### Adjusting the biaxial strain in the (001) plane to set the minimum optical phonon frequency of WSi2 (I4/mmm)

At which biaxial strain in the (001) plane does the minimum optical phonon frequency of WSi2 (I4/mmm) reach 208.28 cm⁻¹, within 2.00 cm⁻¹? Calculations with MACE-MPA-0 in MACE 0.3.16 answer this. Calculations are available only at the following settings: 0, +1, +2 and +3 %.

A first calculation at 0 % yields 243.31 cm⁻¹. A value that is too high at the very edge of the range leaves only one side to search. Of the settings on that side, +1 % comes next. It gives 231.98 cm⁻¹.

A linear estimate from the last two runs places the target near +3.1 %. We take the nearest available setting, +3 %, and obtain 208.32 cm⁻¹. This is close enough to the target, and no further run is needed.